Calculations with WC in GPAW 26.7.0 are used to find out at which pressure the density of states near the Fermi level of TiCu (WC type) equals 1.143 states/eV per atom, to within 0.004 states/eV per atom. The calculations start from structures that were relaxed earlier with r2SCAN. No run can be made at settings other than 0, 1.5, 3 and 4.5 GPa.

The first run, at 0 GPa, gives 1.171 states/eV per atom. With the first run at the edge of the available settings already too high, the search can only continue in one direction. It proceeds to 1.5 GPa, where the result is 1.142 states/eV per atom. With this result inside the tolerance, the workflow stops, having used two runs in total. Interpolating the results gives about 1.45 GPa as the setting where exactly 1.143 states/eV per atom would be reached.